Target: a transverse strain of 0.881 % for Sn3Te2S (P-3m1), within 0.080 %. The strain along [0001] under uniaxial stress is varied, and each run is calculated with SevenNet-0 in SevenNet. Calculations are available only at -2, -1, +1 and +2 %.

At -1 %, the first run yields 0.419 %.

Because a crystal that is stretched in one direction usually shrinks across it, a value that is too low points to the next setting, -2 %. It gives 0.853 %.

This satisfies the target within tolerance, and the search ends.